**Tuning the minimum direct gap of PbIF (single layer) by biaxial strain in its plane**

Using FLEUR with PBE, runs at several values of the biaxial strain in its plane are made until the minimum direct gap of PbIF (single layer) is within 0.01 eV of 2.65 eV. Runs are available only at the following settings: -1.5, -0.75, 0, +0.75 and +1.5 %.

At 0 %, the starting point, the result is 2.74 eV. That is too high. One run does not show which way to go, so a second run follows at -1.5 %. It gives 2.80 eV. A linear estimate from the last two runs points to about +2.25 %. The run is made at +1.5 %, the nearest available setting, and yields 2.66 eV. That is within the tolerance, so the search ends here.